The aim is to find, among 11 crystals that contain hafnium, one with a volume per atom of 33.11 Å³ to within 0.90 Å³. I compute the volume per atom for one candidate at a time using PBE in VASP.

The following table lists the mean atomic mass of all candidates, which is known beforehand.

```
candidate   structure  mean atomic mass (u)
HfSi2O6         P-3m1                    37
HfB5C2         P6/mmm                    32
Zr2HfSe4        P-42m                    97
HfPdSe2         P-4m2                   111
LaHfO            Cmmm                   111
Hf4C            P-3m1                   145
HfGe3       ReO3 type                    99
Hf4Cl3         P6/mmm                   117
Hf4Si4HO16         C2                    43
Mg2HfO4        I4/mmm                    42
Hf2I3           P-3m1                   148
```

Among crystals that contain hafnium, a higher mean atomic mass has mostly gone with a larger volume per atom in earlier results, and I rely on this to choose among the candidates.

A first calculation for Zr2HfSe4 yields 27.53 Å³. Since the value is too low, the next candidate should have a higher mean atomic mass. I take HfPdSe2 (111 u), which yields 25.50 Å³. Contrary to the rule of thumb, HfPdSe2 lies further from the target, which shows that the mean atomic mass alone does not decide the outcome. Since the value is too low, the next candidate should have a higher mean atomic mass. I take Hf2I3 (148 u), which yields 32.60 Å³. The value agrees with 33.11 Å³ within the tolerance, so this crystal is the answer to the search.